We look for the biaxial strain in the (010) plane at which the band gap of Al2InN3 (Cm) reaches 1.774 eV, within 0.020 eV, using MS2 in VASP 6.6.1. Structural relaxation was done separately, with PBEsol. Only the settings 0, +1, +2 and +3 % are available for runs.

A first run at +2 % returns 1.484 eV.
Too low so far. To find the right direction, a second run at +3 % is made, giving 1.333 eV.
From a straight line through the two latest results, the target should lie near +0.1 %. The closest setting, 0 %, gives 1.773 eV.
That is close enough to the target of 1.774 eV, and the search stops here.

Each of the runs just described is listed below, in the order in which it was made.

```
strain (%)  band gap (eV)
2                   1.484
3                   1.333
0                   1.773
```